Among 9 tin-doped crystals that contain silicon, I looked for one with a maximum gap near the Fermi level of 0.5 eV, within 0.1 eV. I calculated the maximum gap near the Fermi level with r2SCAN in VASP, one candidate at a time.

For reference, this table shows the distance to the site's neighbours of each candidate from earlier calculations.

| candidate | crystal structure | defect | mean distance to neighbours (Å) |
|---|---|---|---|
| SiO2 | P3_221 | Sn-doped, cell of 27 atoms | 1.923 |
| SiTe2 | – | Sn-doped, sheet, cell of 24 atoms | 2.767 |
| CrSi2 | P6_422 | Sn-doped, cell of 27 atoms | 2.605 |
| Si3Ge3N8 | P3 | Sn-doped, cell of 28 atoms | 1.997 |
| HfSiO4 | I4_1/amd | Sn-doped, cell of 36 atoms | 2.192 |
| Si6GeC5 | P31m | Sn-doped, cell of 36 atoms | 2.184 |
| SiGe2 | I-4m2 | Sn-doped, cell of 30 atoms | 2.584 |
| SiC | wurtzite | Sn-doped, cell of 48 atoms | 2.097 |
| SiGeO4 | P-42_1m | Sn-doped, cell of 24 atoms | 1.999 |

Among tin-doped crystals that contain silicon, the earlier calculations mostly pair a larger distance to the site's neighbours with a smaller maximum gap near the Fermi level. I applied this rule only to tin-doped crystals that contain silicon when choosing the next candidate.

1. For the first candidate, Sn-doped Si6GeC5, I obtained 1.8 eV.
2. To bring the value down, I turned to a crystal with a larger distance to the site's neighbours. That was Sn-doped SiGe2, at 2.584 Å, which gave 0.7 eV.
3. Following a straight line through the last two results leads to a distance to the site's neighbours of about 2.657 Å. I ran Sn-doped CrSi2, the nearest remaining candidate at 2.605 Å, and obtained 0.5 eV.

With this result within the tolerance, the search is over after three runs, and this is the crystal I was after.